Goal: find the strain along [010] under uniaxial stress at which Cu2AgSn (Pm) has a transverse strain of 0.376 % (±0.070 %). All runs used LDA in VASP. Runs are only available at -1.6, -0.8, +0.8 and +1.6 %.

I started at +0.8 % and got -0.368 %.
The value is too low, and since a crystal that is stretched in one direction usually shrinks across it, the next run uses -0.8 %. It gives 0.363 %.
That is within the tolerance, so the search stops here.